## Finding the biaxial strain in the (10-10) plane that gives MgZnSe2 (R3m) the right density

Calculations with PBEsol in the unnamed code are used to track down the biaxial strain in the (10-10) plane at which the density of MgZnSe2 (R3m) comes to 4.18 g/cm³, allowing a margin of 0.01 g/cm³. Runs are available at 0, +0.8, +1.6 and +2.4 % and at no other settings.

The first run, at 0 %, gives 4.25 g/cm³. So far the result is too high. Physics offers a guide here: stretching a crystal usually lowers its density. Following that hint, the next run uses +1.6 % and yields 4.18 g/cm³. This is within the tolerance of the target value, so no further runs are needed.